### Screen of sheets that contain hafnium by work function

The target is a work function of 5.04 eV, with a tolerance of 0.05 eV, among 13 sheets that contain hafnium. Each candidate is calculated in turn with LDA in SIESTA 5.4.2.

Each candidate's mean nearest-neighbour distance comes from earlier calculations and is shown in the following table.

<table>
<tr><th>candidate</th><th>form</th><th>mean nearest-neighbour distance (Å)</th></tr>
<tr><td>HfVSe4</td><td>single layer</td><td>2.54</td></tr>
<tr><td>HfTeSe</td><td>2 layers</td><td>2.71</td></tr>
<tr><td>HfTaSn2S8</td><td>single layer</td><td>2.50</td></tr>
<tr><td>HfSnSe2S2</td><td>2 layers</td><td>2.56</td></tr>
<tr><td>HfSiTe</td><td>single layer</td><td>2.73</td></tr>
<tr><td>ZrHfSnSe6</td><td>single layer</td><td>2.66</td></tr>
<tr><td>HfTe5</td><td>single layer</td><td>2.89</td></tr>
<tr><td>HfTeSe2</td><td>single layer</td><td>2.67</td></tr>
<tr><td>Hf3SnSe8</td><td>2 layers</td><td>2.65</td></tr>
<tr><td>HfVS4</td><td>single layer</td><td>2.39</td></tr>
<tr><td>HfTiTe2Se2</td><td>2 layers</td><td>2.63</td></tr>
<tr><td>HfTeS2</td><td>single layer</td><td>2.56</td></tr>
<tr><td>HfVTe4</td><td>single layer</td><td>2.74</td></tr>
</table>

Earlier results for sheets that contain hafnium show that those with a larger mean nearest-neighbour distance mostly have a smaller work function. This guides the choice of candidates.

1. For HfSnSe2S2, the first candidate, the result is 6.07 eV.
2. Too high. The search turns to HfVTe4, whose mean nearest-neighbour distance of 2.74 Å is larger, and finds 5.07 eV.

With this result, the search has found its crystal.